The task is to find, among 15 crystals of two elements, one with a volume per atom within 1.0 Å³ of 18.3 Å³. Each candidate requires a separate PBE calculation in VASP 6.6.1. Values of mean atomic mass, already known for all candidates, are as follows.

| candidate | mean atomic mass (u) |
|---|---|
| IrO (P4/mmm) | 104.11 |
| Sc3Hf (I4/mmm) | 78.34 |
| Cu4W (Im-3m) | 87.60 |
| Cu6O (Fm-3m) | 56.75 |
| PtGe (Pmma) | 133.86 |
| Pb4As (P6/mmm) | 180.74 |
| BaTl (zinc blende) | 170.86 |
| B5P (Pm) | 14.17 |
| ZnO (I-43m) | 40.69 |
| Al2W3 (P-6m2) | 121.10 |
| In2S (P1) | 87.23 |
| CsN2 (I4/mmm) | 53.64 |
| Fe5Pt (P-6m2) | 79.05 |
| Tl2Ge (Pn-3m) | 160.46 |
| Cd7W (Fm-3m) | 121.34 |

For crystals of two elements, earlier results indicate that the volume per atom is mostly larger where the mean atomic mass is higher. The search uses this as a guide.

Starting with Cd7W, the calculated volume per atom is 20.8 Å³. Since the value lies above the target, Al2W3 is chosen for its lower mean atomic mass of 121.10 u. It yields 17.7 Å³. The tolerance is met, and this crystal is the one looked for. The search took two runs.